We ask at which biaxial strain in the (0001) plane the phonon-limited electron mobility at 300 K normal to the strained plane of SiC (wurtzite) reaches 233.1 cm²/(V s) within 90.0 cm²/(V s), and answer this with PBEsol calculations in Quantum ESPRESSO. The mobility also draws on other calculations: HSE06 bands from VASP, and GGA electron–phonon couplings from Quantum ESPRESSO. We compute this quantity only at 0, +1, +2 and +3 %.

At 0 %, the calculation yields 2130.5 cm²/(V s). The search starts at one end of the range, where the value turns out too high. The remaining settings all lie on one side, and the run with +1 % returns 1985.0 cm²/(V s). This moves toward the target without reaching it. A further step to +2 % gives 1820.8 cm²/(V s). We continue in the same direction to +3 %, because the last step did not go far enough, and obtain 255.9 cm²/(V s). With this value inside the tolerance around the target of 233.1 cm²/(V s), the search concludes.